Using PBEsol in VASP 6.6.1, I look for the pressure at which the density of Au4C3 (R-3m) equals 14.55 g/cm³, within 0.03 g/cm³. For this exercise, runs are possible at 0, 2.5, 5 and 7.5 GPa only.

Starting at 0 GPa, I obtain 13.86 g/cm³.

The value so far is too low. Since pressure raises the density, I know which side to search on, and I try 2.5 GPa next. It gives 14.11 g/cm³.

A straight line through the last two runs reaches the target at about 6.9 GPa. The nearest setting available is 7.5 GPa, and it gives 14.55 g/cm³.

The target is met at 7.5 GPa with 14.55 g/cm³, and I stop after three runs.